**Which value of the biaxial strain in the (10-10) plane gives Al2GaN3 (P3m1) the required minimum direct gap**

Here is a search problem. For Al2GaN3 (P3m1), at which biaxial strain in the (10-10) plane does the minimum direct gap come to 4.62 eV within 0.02 eV? The runs use GLLB-SC in GPAW. The structures used here were relaxed beforehand with PBEsol. Only the settings -0.75, 0, +0.75 and +1.5 % are open to us, so we work with these.

We start at 0 %. The result is 4.81 eV. That is too high. From one run we cannot tell which way to go, so we try +1.5 % next. It gives 4.45 eV. A straight line through the last two runs reaches the target at about +0.79 %. The nearest available setting is +0.75 %, and it gives 4.63 eV. We are within the tolerance now, and the search stops.